Calculations with PBEsol in the unnamed plane-wave code are used to find the share of S replaced by Te at which the lattice parameter c of InS (Pnnm) comes to 4.0062 Å, to within 0.0200 Å. Calculations are available only at 0, 25, 50, 75 and 100 %.

Starting at 25 %, the calculation gives 4.0610 Å. The value is higher than the target. To establish which way to proceed, a second calculation is performed at 50 %, which yields 4.1918 Å. Since the previous step took the result further from the target, a setting on the other side is tried next. At 0 %, the result is 3.9505 Å. No available setting meets the target. The results for the adjacent settings 0 % and 25 % bracket 4.0062 Å, yet both fall outside the tolerance. The nearest result is that of 25 %, namely 4.0610 Å, and a straight line between the two results reaches the target at roughly 13 %.